Finding the pressure that gives AlGa5PN5 (P3m1) a chosen lattice parameter c

Which pressure gives AlGa5PN5 (P3m1) a lattice parameter c of 16.046 Å within 0.020 Å? Runs with PBEsol in VASP 6.6.1 answer this. Only the settings 0, 4, 8 and 16 GPa are available for runs.

Starting at 0 GPa, the result is 16.217 Å. As pressure usually shortens the lattice parameters, a value that is too high points to 4 GPa. That run gives 16.100 Å. Right direction, not far enough. Next 16 GPa: 15.810 Å. The last two runs, joined by a straight line, put the target near 6.2 GPa. At 8 GPa, the closest setting available: 15.994 Å. The available settings cannot reach 16.046 Å within tolerance. It falls between the results for the neighbours 4 GPa and 8 GPa, of which 8 GPa is nearer at 15.994 Å. Linear interpolation suggests a setting of about 6.0 GPa.